We look among 10 crystals of space group Imm2 for one with a lattice thermal conductivity at 300 K of 5.01 W/(m K), within 1.00 W/(m K). Each candidate is calculated separately with PET-MAD-S 1.6 in UPET. For each candidate we already have the mean atomic mass, which is shown here.

\begin{tabular}{lr}
\hline
candidate & mean atomic mass (u) \\
\hline
Al3SbP2 & 44 \\
Al2Ga2InAs5 & 68 \\
Ga2Te3 & 104 \\
Ga2In3As5 & 86 \\
Cu2SnS3 & 57 \\
Al2Ga2InP5 & 46 \\
Ga2Se3 & 75 \\
Ga2In3P5 & 64 \\
Ga2In3N5 & 55 \\
Ga2S3 & 47 \\
\hline
\end{tabular}

Previous results for crystals of space group Imm2 indicate that the lattice thermal conductivity at 300 K is mostly lower when the mean atomic mass is higher. That helps us choose among the candidates.

1. For Al2Ga2InP5, the first crystal we calculate, the lattice thermal conductivity at 300 K is 29.82 W/(m K).
2. The value exceeds the target, so Ga2Se3, with a higher mean atomic mass of 75 u, comes next and gives 7.72 W/(m K).
3. The linear estimate through the last two points is a mean atomic mass of about 79 u. We calculate Ga2In3As5, whose mean atomic mass of 86 u is closest, and get 14.83 W/(m K).
4. Here the trend breaks down: Ga2In3As5 ends up further from the target. We keep in mind that the mean atomic mass is only a rough guide and continue. As the value exceeds the target, a crystal with a higher mean atomic mass is chosen next. This is Ga2Te3, at 104 u, and the result is 4.93 W/(m K).

So this is the crystal we were looking for.